We search 10 crystals that contain tin for an effective electron mass of 0.77 mₑ. The tolerance is 0.02 mₑ. Candidates are calculated one after the other with PBEsol in FLEUR. All geometries had been optimized with rev-vdW-DF2 before this work. Earlier calculations provide the following values of band gap.

```json
[
  {"candidate": "HfSnSeS3", "structure": "P3m1", "band gap (eV)": 0.410},
  {"candidate": "SnPbCl4", "structure": "C2/m", "band gap (eV)": 2.386},
  {"candidate": "SrSnO2", "structure": "P4mm", "band gap (eV)": 1.056},
  {"candidate": "BaSnO2", "structure": "P4mm", "band gap (eV)": 0.814},
  {"candidate": "BaSnCl4", "structure": "R-3m", "band gap (eV)": 3.600},
  {"candidate": "Ge2Sn2TeS3", "structure": "Pm", "band gap (eV)": 0.344},
  {"candidate": "Ge2Sn2TeSe2S", "structure": "Pm", "band gap (eV)": 0.411},
  {"candidate": "Ge2Sn2TeSe3", "structure": "Pm", "band gap (eV)": 0.380},
  {"candidate": "Ge2Sn2TeSeS2", "structure": "Pm", "band gap (eV)": 0.388},
  {"candidate": "Sn2PF", "structure": "Pmn2_1", "band gap (eV)": 0.442}
]
```

This trend holds for crystals that contain tin in earlier results: a larger band gap mostly means a larger effective electron mass. It guides the next choice. The search begins with Sn2PF, which gives 0.21 mₑ. Since the value is too low, we try BaSnCl4. Its band gap of 3.600 eV is larger. The result is 0.76 mₑ. This crystal matches the target of 0.77 mₑ. No further candidates are needed.